## Which biaxial strain in the (0001) plane gives GeSiC2 (R3m) the wanted mean nearest-neighbour distance

At which biaxial strain in the (0001) plane does the mean nearest-neighbour distance of GeSiC2 (R3m) reach 1.763 Å, within 0.001 Å? We answer this with PBEsol calculations in Quantum ESPRESSO 7.5. Only the settings 0, +1, +2 and +3 % are available for runs.

At +1 %, the calculation gives 1.772 Å.

So far the result is too high. It is known that stretching a crystal usually moves its atoms apart, so 0 % is the next setting to try. It gives 1.764 Å.

The result lies within the tolerance, and the search ends after two runs.